# Data on NbW3C4 (Imm2): mean nearest-neighbour distance versus biaxial strain in the (100) plane

Calculations with PBE in VASP 6.6.1 were used to determine at which biaxial strain in the (100) plane the mean nearest-neighbour distance of NbW3C4 (Imm2) comes to 2.18 Å, within 0.01 Å. Runs are available at -3, -1.5, 0, +1.5 and +3 % and at no other settings, which means the setting in question can only be one of these.

The first run, at 0 %, gives 2.20 Å. It is known that stretching a crystal usually moves its atoms apart. With the current value too high, this pointed the search toward -3 %, and the run there gave 2.16 Å.

From a straight line through the last two runs, the target should be reached at about -1.5 %. The next run is therefore made at -1.5 %, the nearest setting available, and gives 2.18 Å. This lies within the tolerance, so the search ends here after three runs.

The following table gathers these runs, ordered as they were performed.

```
strain (%),mean nearest-neighbour distance (Å)
0,2.20
-3,2.16
-1.5,2.18
```